Adjusting strain along [100] under uniaxial stress to obtain a given mean nearest-neighbour distance for Al2SeS (Pmn2_1)

At which strain along [100] under uniaxial stress does the mean nearest-neighbour distance of Al2SeS (Pmn2_1) reach 2.389 Å, within 0.001 Å? Calculations with PBE in VASP 6.6.1 are used to answer this. Calculations are available at -1.6, -0.8, 0, +0.8 and +1.6 % and at no other settings.

The search opens with a run at +1.6 %, which gives 2.394 Å. The value so far is too high. Since stretching a crystal usually moves its atoms apart, the next setting is +0.8 %, which gives 2.389 Å. Since this falls within the tolerance, the search is complete.